Here we search 10 crystals of space group Fm-3m that contain carbon for a maximum zone-centre phonon frequency without LO shift of 972 cm⁻¹. The tolerance is 20 cm⁻¹. We calculate one candidate after the other with PBEsol in the unnamed code. We already know the volume per atom of each candidate from earlier calculations:

```
candidate  volume per atom (Å³)
Y6Al2C                     24.5
Ni6Cu2C                    10.2
Mg2Sc6C                    21.3
Ti2Ga6C                    14.9
Nb6AlSnC2                  15.8
In2Ni6C                    11.7
Zn2Ni6C                    10.4
Zr6AlSnC2                  18.2
ThC12                       7.3
Hf2Ga6C                    15.9
```

Earlier results for crystals of space group Fm-3m that contain carbon link the two properties the opposite way: a larger volume per atom mostly comes with a lower maximum zone-centre phonon frequency without LO shift. This holds for crystals of space group Fm-3m that contain carbon, and we use it to guide the choice. First up is Zr6AlSnC2, with a maximum zone-centre phonon frequency without LO shift of 589 cm⁻¹. We are below the target. So we look for a smaller volume per atom. ThC12, at 7.3 Å³, gives 982 cm⁻¹. So the search ends here, after two runs. This is the crystal we wanted.